Objective: find the pressure at which the density of Re3B (Cmcm) reaches 19.51 g/cm³ within 0.03 g/cm³. Each run is a PBE calculation in GPAW. Runs are available only at the following settings: 0, 4, 8 and 12 GPa.

Starting at 4 GPa, the result is 19.12 g/cm³.

As pressure raises the density, a value that is too low indicates on which side to continue. The next run uses 12 GPa and yields 19.51 g/cm³.

The tolerance is met. No further runs are made.